SiGe3 (P3m1): the biaxial strain in the (0001) plane is sought at which the volume per atom equals 21.154 Å³ within 0.040 Å³. Runs use Tersoff in LAMMPS. The available settings are limited to -2.25, -1.5, -0.75 and 0 %.

The search begins at -0.75 %, with a result of 21.676 Å³.

Stretching a crystal usually gives it more volume. With the value too high, the next run uses -1.5 % and gives 21.423 Å³.

By a linear estimate the target lies at about -2.30 %. The next run is at the nearest available setting, -2.25 %: 21.174 Å³.

This is within tolerance. The search ends.